# Search over strain along the line at right angles to a shortest lattice vector under uniaxial stress for a chosen minimum direct gap of BiSbTe2Se (single layer)

The minimum direct gap of BiSbTe2Se (single layer) depends on the strain along the line at right angles to a shortest lattice vector under uniaxial stress, and r2SCAN runs in VASP 6.6.1 are used to find where it reaches 1.080 eV, within 0.010 eV. The workflow accepts 0, +1.5, +3 and +4.5 % as settings and no others.

Starting at 0 %, the run returns 1.157 eV. With the first run at an end of the range and its value too high, only one direction is left to explore. The workflow continues with +1.5 %: 1.086 eV. The target of 1.080 eV is met within the tolerance after two runs.